At which biaxial strain in the (10-10) plane does the volume per atom of AlIn4P5 (R3m) reach 24.5 Å³, within 0.1 Å³? This was determined with PBE calculations in VASP 6.6.1. Runs are restricted to -2.4, -1.2, 0, +1.2 and +2.4 %.

The search begins at 0 %, where the result is 25.3 Å³.

So far the result is too high, and stretching a crystal usually gives it more volume. The search therefore moves to -2.4 %, where the value is 24.5 Å³.

With this value inside the tolerance, the search is complete.